### Finding the biaxial strain in the (001) plane at which Ba2Cd2BiAsF2 (P4mm) reaches a target minimum direct gap

Calculations with PBE in the unnamed code are used to find the biaxial strain in the (001) plane at which the minimum direct gap of Ba2Cd2BiAsF2 (P4mm) equals 0.538 eV within 0.007 eV. The available settings are -1, -0.5, 0, +0.5 and +1 %. No other setting can be run.

At +1 %, the first calculation gives 0.406 eV. Since the first run already used an end setting and fell short, the remaining candidates all lie on one side of it. Of these, +0.5 % was tried next and gave 0.444 eV. The result moved the right way, though not far enough. At 0 %, the next run gives 0.482 eV. Right direction, too small a step. The next run, at -1 %, gives 0.557 eV. Since the target falls between the results at -1 % and 0 %, the next run is at -0.5 %, between them. It gives 0.520 eV. Between the adjacent settings -1 % and -0.5 % the result crosses 0.538 eV, but neither lands within the tolerance, so no available setting fits. The nearest result is 0.520 eV, from -0.5 %. A straight line through both results meets the target at roughly -0.74 %.